Determination of the pressure at which B2AsN (P-4m2) attains a specified density

This entry determines, by calculations with r2SCAN in VASP 6.6.1, the pressure that brings the density of B2AsN (P-4m2) to 4.89 g/cm³ within 0.01 g/cm³. The settings open to calculation are restricted to 0, 2, 4 and 8 GPa.

The first calculation, at 0 GPa, yields 4.79 g/cm³.

Given that pressure raises the density, a value that is too low points towards 4 GPa. The run at that setting gives 4.89 g/cm³. The result meets the target within the tolerance, and the search stops here, after two runs.